### Density of Li3Ni3TeO8 (R-3m) as a function of biaxial strain in the (0001) plane

At what biaxial strain in the (0001) plane does the density of Li3Ni3TeO8 (R-3m) reach 5.05 g/cm³, within 0.01 g/cm³? Calculations with SevenNet-0 in SevenNet are used to answer this. Calculations are available only at -2.4, -1.6, -0.8 and 0 %.

A first calculation at -1.6 % gives 4.99 g/cm³.

It is known that stretching a crystal usually lowers its density. With the value so far too low, the search moves to -2.4 %, which yields 5.05 g/cm³.

The result lies within the tolerance, so the search stops here.